Control of the lattice parameter a of Hf4Nb2C3N3 (Pm) through the share of Hf replaced by Zr

At what share of Hf replaced by Zr does the lattice parameter a of Hf4Nb2C3N3 (Pm) come to 5.6360 Å, within 0.0020 Å? Calculations with PET-OMat-S in UPET provide the answer. I could run the calculations only at the following settings: 0, 25, 50, 75 and 100 %.

At 50 %, the first calculation yielded 5.6287 Å. Too low a value and no indication of direction led to a second run, at 25 %, which yielded 5.6144 Å. Reversing direction, I calculated at 75 % and obtained 5.6361 Å. With this value inside the tolerance, I ended the search, having made three runs. An interpolation between the runs places the exact value of 5.6360 Å at about 74.7 %.